Selection of a crystal of prescribed transverse speed of sound from crystals that contain cobalt

Sequential EAM calculations in LAMMPS 22 Jul 2025 are used to identify, among 13 crystals that contain cobalt, a crystal with a transverse speed of sound of 2.069 km/s within 0.030 km/s.

The volume per atom of the candidates, known from previous calculations, is listed below.

```
candidate,volume per atom (Å³)
Co3NiPdPt (Pmm2),12.322
CoNiCuPd (Pmm2),12.351
CoNiPt2 (Cm),12.739
Fe2Co3Ni6Pt (Pm),11.188
Fe6Co5Ni (Pmmm),11.397
CoNiPdPt (P2/m),12.921
Co2NiPd (R-3m),12.216
Co3Ni7PdPt (Pmmm),11.589
Co3Au (Cu3Au type),12.613
Fe5Co4Ni (P4/mmm),11.404
Co5NiPd (Cm),11.762
FeCo3Ni3Pd (P-4m2),11.655
CoNi2Cu (C2/m),11.171
```

For crystals that contain cobalt, a lower transverse speed of sound is mostly found together with a larger volume per atom, according to earlier results. Candidates are chosen accordingly. The first candidate, Fe5Co4Ni, gives a transverse speed of sound of 2.740 km/s. Since the result is too high, the next candidate has a larger volume per atom. CoNiPt2, with 12.739 Å³, gives 1.870 km/s. Assuming a straight line through the last two results, the target lies at a volume per atom of about 12.434 Å³. CoNiCuPd (12.351 Å³) is closest and yields 2.214 km/s. A linear estimate in volume per atom gives about 12.515 Å³. The best match left is Co3Au (12.613 Å³), with 2.079 km/s. As this result lies within tolerance of the target value, this crystal is the one sought.